Using r2SCAN in the unnamed code, we search for the biaxial strain in the plane normal to [111] that gives BeTe (zinc blende) a minimum direct gap of 3.90 eV, within 0.02 eV. At settings other than -2.5, -2.08, -1.67, -1.25, -0.83, -0.42 and 0 %, no runs could be done.

At -0.42 %, the first calculation gives 3.97 eV. This is too high, and one run does not show which way to go, so a second run is made at -1.67 %. It gives 3.73 eV. A straight line through the last two runs reaches the target at about -0.78 %. The nearest available setting is -0.83 %, which gives 3.90 eV. This meets the target within the tolerance, which ended the search.

All of these runs are collected in the following table in the order they were carried out.

```
strain (%)  minimum direct gap (eV)
-0.42                          3.97
-1.67                          3.73
-0.83                          3.90
```